**Finding the pressure that gives Ta2CoRu (P4/mmm) a chosen maximum atomic spin moment**

For Ta2CoRu (P4/mmm), the task is to find the pressure at which the maximum atomic spin moment equals 1.113 μB to within 0.006 μB. The runs below are PBEsol calculations done in GPAW 26.7.0. The set of allowed settings is limited to 0, 4, 8 and 12 GPa.

As a starting point, we take 0 GPa. The result is 1.182 μB. The first run used a setting at one end of the range, and its value came out too high. Only settings on one side remain, so the next run uses 4 GPa. It gives 1.152 μB. From the last two runs, a linear estimate gives about 9.2 GPa. The run at 8 GPa, the nearest setting available, yields 1.124 μB. The direction is right and the step too small. The next run, at 12 GPa, gives 1.096 μB. The target 1.113 μB lies between the results for 8 GPa and 12 GPa, which are neighbouring settings, but neither result is within the tolerance. The closest is 8 GPa, with 1.124 μB. A straight line between the two results reaches the target at about 9.6 GPa.